## Target film height of GaInSeS (single layer): scan over biaxial strain in its plane

The film height of GaInSeS (single layer) was to be brought to 5.02 Å, within 0.01 Å, by choice of the biaxial strain in its plane. The runs used PBEsol in VASP 6.6.1. The set of settings was fixed in advance at -1.5, -0.75, 0, +0.75 and +1.5 %, so runs could be made at these values only.

The run at +1.5 % came first and gave 4.96 Å. After the first run at an extreme setting gave a value that was too low, the search was limited to settings on one side. The result for +0.75 % was 4.99 Å. A straight line through the last two runs reached the target at about 0.00 %. The nearest setting available, 0 %, gave 5.02 Å. This was close enough to 5.02 Å, and the search was closed after three runs.